The aim here is to find the share of Hf replaced by Zr at which Hf2Si3Ge (C2) has a volume per atom of 16.44 Å³ to within 0.02 Å³. We address this with PBEsol in GPAW 26.7.0. Runs are available at 0, 25, 50, 75 and 100 % and at no other settings.

The first run, at 0 %, gives 16.19 Å³. Because the first run was already at a limit of the range and came out too low, the remaining choices all fall on one side. 25 % was next in line and produced 16.28 Å³.

Following a straight line through the two most recent runs, we expect the target around 69 %. At 75 %, the nearest available setting, we obtain 16.45 Å³. This meets the target of 16.44 Å³ within the tolerance, which concludes the search.